**Adjustment of pressure to reach a chosen density for H15C14SO (P-1)**

The question addressed here is at which pressure the density of H15C14SO (P-1) equals 1.60 g/cm³ to within 0.01 g/cm³. Calculations with r2SCAN+D3(BJ) in the unnamed plane-wave code are used to answer it. The available runs are restricted to the settings 0, 1, 2 and 4 GPa.

A first calculation at 0 GPa gives 1.34 g/cm³. It is known that pressure raises the density. With the present value too low, the appropriate next setting is 1 GPa, and it gives 1.44 g/cm³. A straight line through the last two runs reaches the target at about 2.6 GPa. The nearest available setting is 2 GPa, which gives 1.50 g/cm³. A linear estimate from the last two runs places the target near 3.7 GPa. The closest setting available, 4 GPa, yields 1.60 g/cm³. This lies within the tolerance, and the search is complete after four runs.